The question here is which of the 10 crystals that contain niobium comes to a mean nearest-neighbour distance of 2.23 Å, to within 0.03 Å. Calculations are done one candidate at a time, with AM05 in SIESTA 5.4.2.

Each candidate's mean atomic mass, known in advance, is as follows.

```
candidate         structure  mean atomic mass (u)
NbTe              NiAs type                 110.3
NbP                 WC type                  61.9
NbVN2                 P-6m2                  43.0
BaNbO3     cubic perovskite                  55.6
Li2NbBiO6                R3                  41.2
Ba2NbAlO6             Fm-3m                  49.1
NbGaO4                I-4m2                  37.8
NbAl3                I4/mmm                  43.5
NbCrP8                   C2                  39.3
NbInO4                I-4m2                  45.3
```

For crystals that contain niobium, earlier results link a higher mean atomic mass to a larger mean nearest-neighbour distance in most cases, so candidates were chosen with this in mind.

The search begins with NbAl3, whose mean nearest-neighbour distance comes out at 2.70 Å. With the result too high, the next choice is NbGaO4, which has a lower mean atomic mass (37.8 u). The calculation gives 1.97 Å. On a linear estimate the target corresponds to a mean atomic mass of about 39.8 u. Among those left, NbCrP8 lies closest with 39.3 u. Its result is 2.24 Å. This crystal is therefore the one sought, and the search ends here.